Selecting among crystals that contain cadmium by effective electron mass

Among 10 crystals that contain cadmium, one with an effective electron mass of 0.411 mₑ, within 0.010 mₑ, is sought. Calculations use PBE+D3 in CP2K 2026.2, one candidate per run.

For each candidate, the band gap is available from earlier calculations. The values are as follows.

| candidate | structure | band gap (eV) |
|---|---|---|
| MgZn3Cd2O6 | Cm | 0.57 |
| Zn2CdSe3 | P3m1 | 0.74 |
| Cd3Bi2S2Cl8 | C2/m | 2.58 |
| Zn4CdSe5 | I-4m2 | 1.04 |
| MgZnCdO3 | Cm | 0.86 |
| CdHgI4 | P-4m2 | 1.47 |
| CdZnS2 | P-4m2 | 1.40 |
| CdS | P6_3mc | 1.13 |
| ZnCdSn2O6 | R3 | 0.95 |
| Cd2SbPS6 | Cm | 1.13 |

The choice is guided by earlier results for crystals that contain cadmium: where the band gap is larger, the effective electron mass is mostly larger as well. Zn2CdSe3 is calculated first and gives 0.077 mₑ. The value is too low. CdHgI4, whose band gap is larger at 1.47 eV, gives 0.251 mₑ. The result is below target. Next is Cd3Bi2S2Cl8, with a larger band gap of 2.58 eV, giving 0.814 mₑ. The results and the guiding rule place the required band gap between 1.47 eV and 2.58 eV, for a target of 0.411 mₑ. No remaining candidate has a band gap in that range, so the search ends here. The nearest value obtained was 0.251 mₑ, for CdHgI4.